We are looking for a crystal among 12 crystals that contain nitrogen whose maximum zone-centre phonon frequency without LO shift is 498 cm⁻¹, to within 30 cm⁻¹. Each candidate is calculated with rev-vdW-DF2 in VASP, one after the other.

We start from the mean nearest-neighbour distance of each candidate, which earlier calculations provide:

```
candidate        mean nearest-neighbour distance (Å)
TiN (rock salt)                                2.115
GaInN2 (P3m1)                                  2.006
B2SbN3 (R-3c)                                  1.594
ScBN2 (Pmma)                                   1.616
B6PN5 (P-6m2)                                  1.535
Al2PN (P-3m1)                                  2.212
MgGeN2 (P3m1)                                  1.886
BN (P6_3/mmc)                                  1.449
BAsN2 (R3m)                                    1.718
AlBN2 (Pmmn)                                   1.556
B2PN (Amm2)                                    1.560
B2PN (P-6m2)                                   1.686
```

For crystals that contain nitrogen, previous results suggest that the mean nearest-neighbour distance and the maximum zone-centre phonon frequency without LO shift tend to move in opposite directions: a larger mean nearest-neighbour distance mostly means a lower maximum zone-centre phonon frequency without LO shift. The search makes use of this. A first run for GaInN2 yields 633 cm⁻¹. That is too high, so the next candidate should have a larger mean nearest-neighbour distance. We chose TiN, whose mean nearest-neighbour distance is 2.115 Å, and it gives 525 cm⁻¹. This is within the tolerance, so this crystal is the one sought.